**Search for the strain along [001] under uniaxial stress that gives BaTi2PbO6 (Amm2) a target volume per atom**

At which strain along [001] under uniaxial stress does BaTi2PbO6 (Amm2) have a volume per atom of 12.743 Å³? A deviation of up to 0.010 Å³ is accepted. The search uses PBEsol calculations run in VASP 6.6.1. Only the settings -1.6, -0.8, 0, +0.8 and +1.6 % are available for runs.

The first setting is 0 %. It yields 12.589 Å³. Status: the value is too low. Known relation: stretching a crystal usually gives it more volume. Next setting: +1.6 %. Result: 12.736 Å³. This matches the target of 12.743 Å³ closely enough. The search ends.